### Screening of crystals of space group Pm for a chosen minimum direct gap

Using VASP 6.6.1 with PBE+D3(BJ), the minimum direct gap was computed candidate by candidate to find which of 13 crystals of space group Pm comes to 0.71 eV within 0.04 eV. Listed below is the volume per atom for each candidate, as known from earlier calculations.

| candidate | volume per atom (Å³) |
|---|---|
| Li2H2SeO | 11.79 |
| Zr3HfSe6S2 | 23.73 |
| Sb4TeSeS2I4 | 30.77 |
| W4TeSe7 | 20.45 |
| Mo4Se5S3 | 18.88 |
| NbAlAs2Br2 | 23.66 |
| HfPtSe2S2 | 20.95 |
| AlGa2BAs4 | 20.29 |
| W4Se5S3 | 18.92 |
| W2Mo2Se3S5 | 18.35 |
| Mo4Te3S5 | 19.84 |
| Cd3HgSe4 | 28.90 |
| ZrHfSe3S3 | 21.54 |

Earlier results for crystals of space group Pm show that those with a larger volume per atom mostly have a smaller minimum direct gap. This trend guided the choice of candidates.

Calculation starts with Cd3HgSe4, which gives 0.17 eV.

Since the value falls short, a candidate with a smaller volume per atom comes next. That is Zr3HfSe6S2 (23.73 Å³), which gives 0.27 eV.

Below target. Next is AlGa2BAs4, chosen for its smaller volume per atom (20.29 Å³), with the result 0.69 eV.

This matches 0.71 eV within the tolerance, and the search ends with this crystal.